The task is to find the strain along [001] under uniaxial stress at which MgZn2SnO4 (P-42m) has a uniaxial stress of -0.819 GPa, within 0.090 GPa, using PBE in VASP. The choice is limited to -1.6, -0.8, +0.8 and +1.6 %, since runs are possible only there.

Starting at +1.6 %, the value is 0.900 GPa. The value so far is too high. Since more stretching needs more tensile stress, the next setting is -0.8 %, which gives -0.422 GPa. By a straight line through the last two points the target lies at about -1.52 %. The run at -1.6 %, nearest to it, gives -0.819 GPa. That is close enough to -0.819 GPa. The search needed three runs in all.

The table below lists all runs in the order in which they were made.

```
strain (%),uniaxial stress (GPa)
1.6,0.900
-0.8,-0.422
-1.6,-0.819
```